# Finding the biaxial strain in the (001) plane at which MnCoNiPt (Imma) reaches a target density

The aim is to find the biaxial strain in the (001) plane at which the density of MnCoNiPt (Imma) equals 12.94 g/cm³ to within 0.03 g/cm³. I use PBEsol calculations carried out with Quantum ESPRESSO. Only the settings -3, -2, -1 and 0 % could be computed, so the answer has to be chosen from among them.

My first run, at 0 %, gives 12.57 g/cm³.

At this point my result was too low. It is known that stretching a crystal usually lowers its density, so the next setting I chose was -1 %, and it yielded 12.75 g/cm³.

From a linear estimate based on the last two runs, I expect the target near -2.1 %. I run the closest available setting, -2 %, and obtain 12.94 g/cm³.

This matches the target of 12.94 g/cm³ within the tolerance, so I stopped the search after three runs.